Crystals of space group C2/m screened for a prescribed longitudinal speed of sound

This section describes a search among 13 crystals of space group C2/m for a longitudinal speed of sound of 6.07 km/s, with a tolerance of 0.10 km/s. Calculations are performed with MACE-MPA-0 in MACE, one candidate at a time.

Earlier calculations provide the mean nearest-neighbour distance for each candidate. These values are collected below.

| candidate | mean nearest-neighbour distance (Å) |
|---|---|
| Mg3Zn2O5 | 2.130 |
| NbCo4Mo | 2.535 |
| Li2GaInO4 | 2.067 |
| ZnNi2Pt3 | 2.625 |
| Nb3Mo4 | 2.752 |
| IrRu3O8 | 1.979 |
| Pd2RhIr | 2.740 |
| Co3Pd2Si10 | 2.321 |
| Mg2Ag5 | 2.902 |
| CoCu5 | 2.542 |
| BaSrCuO3 | 2.198 |
| W6C5 | 2.072 |
| V3IrO8 | 1.932 |

For crystals of space group C2/m, it is known from earlier results that a larger mean nearest-neighbour distance is mostly accompanied by a lower longitudinal speed of sound. This trend is used to select the next candidate.

The first candidate is Pd2RhIr, for which a longitudinal speed of sound of 5.13 km/s is obtained.

A smaller mean nearest-neighbour distance is sought in the next candidate because the last result lies below the target. This leads to NbCo4Mo, with 2.535 Å, which gives 5.54 km/s.

Drawing a straight line through the last two points, the target should sit near a mean nearest-neighbour distance of 2.270 Å. Co3Pd2Si10 is nearest among those left, with 2.321 Å, and comes out at 6.78 km/s.

The search was ended at this stage. According to the guiding rule and the values computed so far, a mean nearest-neighbour distance between 2.321 Å and 2.535 Å would be required. None of the untried candidates has a mean nearest-neighbour distance in that range. The closest value, 5.54 km/s, was obtained for NbCo4Mo.